# Finding the strain along [010] under uniaxial stress at which LaTaN2O (Fmmm) reaches a target minimum direct gap

Calculations with HSE06@PBE in GPAW are used to find the strain along [010] under uniaxial stress at which the minimum direct gap of LaTaN2O (Fmmm) equals 1.940 eV within 0.005 eV. The crystal structures were relaxed beforehand with r2SCAN. The available settings are -2, -1, 0, +1 and +2 %. No other setting can be run.

The first run, at 0 %, gives 1.886 eV.

Too low, but the direction is not yet clear from a single run. A second run at +1 % gives 1.861 eV.

A linear estimate puts the target at roughly -2.2 %, so the next run is at -2 %, the closest setting. It gives 1.941 eV.

Since the result is within the tolerance, the search ends.